The question addressed here is what biaxial strain in the (001) plane gives VIr (P4/mmm) a maximum zone-centre phonon frequency without LO shift of 241.71 cm⁻¹, allowing a deviation of 1.00 cm⁻¹. It is answered by calculations with PBEsol in VASP. The setting may take the values -0.75, 0, +0.75 and +1.5 % and no others.

A first calculation at 0 % gives a value of 248.11 cm⁻¹. A second run at +0.75 % is needed to find the direction, since the value so far is too high. It returns 241.04 cm⁻¹. The result is within the tolerance, so no further runs are needed. The search required two runs in total. An interpolation between the runs places the exact target of 241.71 cm⁻¹ near +0.679 %.